Target: a formation energy of -2.905 eV/atom (tolerance 0.060 eV/atom) among 13 crystals that contain caesium. I run PBE+U in VASP on one candidate after another.

Known mean atomic mass of each candidate:

| candidate | structure | mean atomic mass (u) |
|---|---|---|
| CsK2NiF5 | P4/mbm | 40.5 |
| CsRbVO3 | Cmce | 52.9 |
| Cs2V2Al2O9 | P-1 | 37.7 |
| CsCrAlO4 | Imm2 | 39.4 |
| Cs2LiFe3F12 | C2/m | 37.1 |
| Cs2Mn4Zn2O7 | P4_2/mnm | 48.6 |
| Cs2Ni2As2O7 | Imm2 | 49.6 |
| CsBaFeO3 | Cmce | 62.3 |
| CsMnSnO4 | Pna2_1 | 52.9 |
| CsScFeF6 | Imma | 38.6 |
| CsRb2Mn2F7 | I4/mmm | 45.6 |
| Cs2Rb2Fe3O5 | P-1 | 57.0 |
| Cs2CoP2O7 | P-42_1m | 41.6 |

I go by a trend from earlier results for crystals that contain caesium: the ones with a higher mean atomic mass mostly also have a higher formation energy.

1. The first crystal I calculate is Cs2CoP2O7, with a formation energy of -2.489 eV/atom.
2. That is above the target. I move to a lower mean atomic mass and take Cs2LiFe3F12 (37.1 u), which gives -2.870 eV/atom.

This is the crystal I was looking for, and the search ends after two runs.